We look for a crystal among 11 crystals that contain zinc whose phonon-limited resistivity at 300 K is 5.53 μΩ cm, to within 0.70 μΩ cm. Each candidate is calculated in turn, using PBEsol in the unnamed code. The Fermi velocity of each candidate is known from earlier calculations. The values are listed below.

```
candidate     structure  mean Fermi velocity (×10⁵ m/s)
TiZn3        Cu3Au type                            3.66
ZnPt3        Cu3Au type                            4.49
ZnNiSb     half-Heusler                            8.57
MgScZn2         Heusler                            7.04
ZnPd             P4/mmm                           10.89
Sc2ZnGa          P4/mmm                            3.42
ZnCu               Pmma                           11.53
ZnPt             P4/mmm                           11.41
Zn2InN             R-3m                            6.10
ZnPt            WC type                            7.12
Mg2Zn      antifluorite                            9.24
```

Among crystals that contain zinc, a higher Fermi velocity mostly goes with a lower phonon-limited resistivity at 300 K. The search uses this rule to choose the next candidate. The search begins with ZnPd, which gives a phonon-limited resistivity at 300 K of 3.77 μΩ cm. The target is higher than this result. A candidate with a lower Fermi velocity is therefore chosen. ZnNiSb, at 8.57 ×10⁵ m/s, gives 7.66 μΩ cm. From a linear estimate through the last two points, the target lies at a Fermi velocity of about 9.84 ×10⁵ m/s. Mg2Zn, at 9.24 ×10⁵ m/s, comes closest and returns 5.30 μΩ cm. This crystal meets the requirement. The search ends after three runs.